**Selection of crystals that contain sulfur by volume per atom**

The question addressed here is which of 12 crystals that contain sulfur has a volume per atom of 27.823 Å³, within 0.400 Å³. The volume per atom is calculated for one candidate at a time with PET-OMAD-S in UPET.

The following table lists the candidates together with their mean atomic mass, which is already known.

```
candidate    structure  mean atomic mass (u)
CaMgW2S8           I-4                 57.38
Zn6TeS5             Cm                 56.68
Mg2SeS           I-42d                 39.91
GaAg2BSe2S2         C2                 64.79
CdCu4S5            R3m                 52.69
Zn4Te2SeS        P-42m                 78.47
ZnCd4S5             Cm                 67.53
Zr2SN           P4/mmm                 57.13
Cd3TeS2           P3m1                 88.16
ZnCd4Se2S3        Imm2                 76.91
Li4SO           P4/mmm                 12.64
Li4CuAg3S4       I-42m                 45.26
```

Earlier results for crystals that contain sulfur show that those with a higher mean atomic mass mostly have a larger volume per atom, and this tendency guides the choice of candidates.

Starting with CaMgW2S8, the calculated volume per atom amounts to 22.058 Å³.

This result is too low, so a crystal with a higher mean atomic mass is taken next: Zn4Te2SeS, whose mean atomic mass is 78.47 u. It gives 24.241 Å³.

Because this value is below the target, the next calculation concerns Cd3TeS2, whose mean atomic mass is higher, at 88.16 u. It returns 27.636 Å³.

At 27.636 Å³, the value obtained for Cd3TeS2 meets the target, and the search concludes after three runs.